# Adjusting biaxial strain in the (100) plane to reach a target volume per atom in PdSn (Pnma)

We want the biaxial strain in the (100) plane at which PdSn (Pnma) has a volume per atom of 20.07 Å³, to within 0.03 Å³. The runs below use PBEsol in CP2K. Only the settings -2, -1, 0, +1 and +2 % can be used here, so any value in between has to be judged from these runs.

Starting at 0 %, we obtain 19.81 Å³.

At this point the result is too low. It is known that stretching a crystal usually gives it more volume. Following that, the next run uses +1 %, and the value there is 19.95 Å³.

A linear estimate from the last two runs puts the target near +1.9 %. We run at +2 %, the closest available setting, and get 20.08 Å³.

That meets the target within the tolerance, which ends the search after three runs.